Among 16 crystals of space group Amm2, we look for one with a formation energy of -2.524 eV/atom, within 0.100 eV/atom, calculating the formation energy with SevenNet-0 in SevenNet for one candidate at a time.

Earlier calculations give the mean nearest-neighbour distance for every candidate, as summarised in the following table.

\begin{tabular}{lr}
\hline
candidate & mean nearest-neighbour distance (Å) \\
\hline
Mg3CdS4 & 2.4666 \\
Zr2HfTi3Al2Ni & 2.6939 \\
Zr3Ti3Al2Ni & 2.6939 \\
HfTiSi4 & 2.5484 \\
Hf3Co2RuB3 & 2.3434 \\
Sr2NbInO6 & 2.1050 \\
NaLaPb2O6 & 2.2191 \\
Sr2TaBiO6 & 2.0809 \\
CoNiCu4Sn2 & 2.5869 \\
BaCaNb2O6 & 2.1632 \\
TiTa2N3 & 2.2058 \\
MnFe2Co2Ni7 & 2.4487 \\
NbS2F & 2.1802 \\
MgCd3Se2S2 & 2.5631 \\
Ca2NbBiO6 & 2.0253 \\
YVCoCu & 2.4410 \\
\hline
\end{tabular}

We are guided by earlier results for crystals of space group Amm2, in which a larger mean nearest-neighbour distance mostly came with a higher formation energy. For HfTiSi4, the first candidate, we obtain -0.585 eV/atom. Being above the target, this calls for a candidate with a smaller mean nearest-neighbour distance. Sr2NbInO6, at 2.1050 Å, gives -2.526 eV/atom. This is within the tolerance of the target value, so this crystal is the one we were looking for, found after two runs.